**MnSi (P2_13): density against biaxial strain in the (111) plane**

Search over biaxial strain in the (111) plane for MnSi (P2_13). Goal: density = 5.689 g/cm³ within 0.010 g/cm³. Runs: PET-OMat-S, UPET. Runs are available only at 0, +1, +2 and +3 %.

At 0 %: 5.965 g/cm³. The result is too high, and stretching a crystal usually lowers its density. That points to +1 %, which was run next and gives 5.872 g/cm³. Estimate by straight line: +3.0 %. Next run at +3 %: 5.695 g/cm³. That meets the tolerance. No further runs needed.